The aim is to find the pressure at which Ta2C (CdI2 type) has a lattice parameter c of 4.8983 Å, within 0.0030 Å. The lattice parameter c is calculated with PBEsol in the unnamed code. The available settings are limited to 0, 3, 6 and 9 GPa.

We start at 0 GPa, which gives 4.9213 Å. Given that pressure usually shortens the lattice parameters and that the present value is too high, the next run uses 6 GPa. Its result is 4.8880 Å. A linear estimate from the last two runs places the target near 4.1 GPa. The closest setting that can be run is 3 GPa, and it gives 4.9042 Å. Since 4.8983 Å falls between the results for the neighbouring settings 3 GPa and 6 GPa, and neither result is within the tolerance, no setting is accepted. The closest is 3 GPa, with 4.9042 Å. A straight line through both results meets the target at about 4.1 GPa.